**Matching a target density of states near the Fermi level within a set of crystals that contain tin**

Among 8 crystals that contain tin, we look for one with a density of states near the Fermi level of 0.535 states/eV per atom, within 0.010 states/eV per atom, calculating the density of states near the Fermi level with r2SCAN+D3(BJ) in VASP for one candidate at a time. Before the calculations reported here, each structure was relaxed with PBE+D3(BJ). We start from the mean atomic mass, known in advance for all candidates:

<table>
<tr><th>candidate</th><th>structure</th><th>mean atomic mass (u)</th></tr>
<tr><td>ZnCuSn2O4</td><td>P4mm</td><td>53.8</td></tr>
<tr><td>Sn2TeSeS2</td><td>P3m1</td><td>84.7</td></tr>
<tr><td>CuSnO2</td><td>P4/nmm</td><td>53.6</td></tr>
<tr><td>In2CdSnO6</td><td>P-6m2</td><td>55.7</td></tr>
<tr><td>HgSnSe3</td><td>P3m1</td><td>111.2</td></tr>
<tr><td>SnBi2P2I2</td><td>R3m</td><td>121.8</td></tr>
<tr><td>CuSn3O4</td><td>P4mm</td><td>60.5</td></tr>
<tr><td>SnPbBi2</td><td>R3m</td><td>186.0</td></tr>
</table>

Earlier work on crystals that contain tin shows that their mean atomic mass and density of states near the Fermi level mostly rise together: a higher mean atomic mass tends to mean a higher density of states near the Fermi level. This informs our choice.

1. Calculating CuSn3O4 first, we find a density of states near the Fermi level of 0.197 states/eV per atom.
2. Being below the target, this calls for a candidate with a higher mean atomic mass. SnBi2P2I2, at 121.8 u, gives 0.549 states/eV per atom.
3. The last two results, joined by a straight line, suggest a mean atomic mass of about 119.4 u. Among the remaining crystals, HgSnSe3 with 111.2 u is closest. Its result is 0.454 states/eV per atom.

Our results, together with the rule that guided the search, narrow the mean atomic mass of the wanted crystal to a window from 111.2 u to 121.8 u. No untried candidate lies in that window, so the search ends here after three runs. The closest result was 0.549 states/eV per atom for SnBi2P2I2.